### Screening crystals that contain aluminium for a target density

The search covers 10 crystals that contain aluminium and looks for a density of 12.520 g/cm³ within 0.300 g/cm³. Each candidate is calculated in turn with PBEsol in GPAW. Each candidate is listed with its known mean atomic mass:

```
candidate     structure  mean atomic mass (u)
La2AlPt3           R-3m                   148
AlPd6Bi          P4/mmm                   109
LiLu4AlTe8        F-43m                   125
ScAl4InN6            Cm                    29
AlIn3N4           Pm-3m                    53
Ti2TaAl3           Pmmm                    60
Al2InN3          Cmc2_1                    35
YAlO3              Pnma                    33
Al2Cu2Au3Sn2       P3m1                   112
TaAlFe2         Heusler                    80
```

For crystals that contain aluminium, the density is mostly higher where the mean atomic mass is higher, according to earlier results. The next candidate is chosen on this basis.

The search starts with YAlO3, whose density comes out as 5.355 g/cm³. Since the value is too low, the next candidate is LiLu4AlTe8, whose mean atomic mass is higher (125 u). Result: 6.615 g/cm³. Too low. A candidate with a higher mean atomic mass is next, La2AlPt3 (148 u), which gives 12.651 g/cm³. The search stops here, since this crystal matches 12.520 g/cm³.